I looked for the share of Si replaced by Sn at which the bulk modulus of SiGe (zinc blende) hits 57.3 GPa (tolerance 1.0 GPa), using PBEsol in the unnamed code. Runs are only available at 0, 25, 50, 75 and 100 %.

First run at 50 %, result 64.1 GPa. Too high, but one run can't show which way to move. A second run at 75 %: 57.7 GPa. Close enough to 57.3 GPa, so that ends the search after two runs.